Finding the biaxial strain in the (0001) plane at which NbMoCN (R3m) reaches a given mean nearest-neighbour distance

The aim was to find the biaxial strain in the (0001) plane at which the mean nearest-neighbour distance of NbMoCN (R3m) reached 2.125 Å, within 0.001 Å. Calculations with PBE in VASP were used to answer this. Only the settings -3, -2, -1 and 0 % were available for the runs.

A first calculation was made at 0 %. The result was 2.145 Å. At this point the result was too high. It is known that stretching a crystal usually moves its atoms apart. The search therefore moved to −2 %, which gave 2.125 Å. This was within the tolerance of the target, and the search ended after two runs.